At what biaxial strain in the (0001) plane does GaS (P6_3/mmc) reach a band gap of 1.322 eV, within 0.040 eV? Calculations with PBE+D3 in GPAW 26.7.0 can answer that, as follows. The atomic positions and cell shapes were taken from a prior PBE+D3(BJ) relaxation. Only the following settings can be run: -1.6, -0.8, 0, +0.8 and +1.6 %.

At 0 % the result is 1.536 eV.
Since the result is too high and a single run cannot tell the direction, I checked −0.8 % as well. The result there is 1.597 eV.
That moved away from the target, so I went to the other side, to +1.6 %, which gives 1.239 eV.
From a straight line through the two most recent results, the target should be at about +1.04 %. The run at +0.8 %, as close as possible to that, gives 1.427 eV.
Between the neighbouring settings +0.8 % and +1.6 % the result passes through 1.322 eV, but neither run lands within tolerance, so no setting qualifies. The nearest is +1.6 %, giving 1.239 eV. A linear estimate between the two places the target near +1.25 %.

The full list of runs, in the order they were carried out, is below.

```
strain (%),band gap (eV)
0,1.536
-0.8,1.597
1.6,1.239
0.8,1.427
```